At which strain along [100] under uniaxial stress does the density of GaInAs2 (Cm) reach 5.263 g/cm³, within 0.006 g/cm³? Calculations with PBE in VASP 6.6.1 answer this. Calculations can be done for -2.4, -1.2, 0, +1.2 and +2.4 % and for no other setting.

We start at +1.2 %. The result is 5.173 g/cm³.

The value so far is too low. We know that stretching a crystal usually lowers its density. This points to 0 % as the next setting. It gives 5.204 g/cm³.

A straight line through the two latest points suggests −2.3 %. Running at −2.4 %, as close as the settings allow, gives 5.265 g/cm³.

This result meets the target. The search stops after three runs.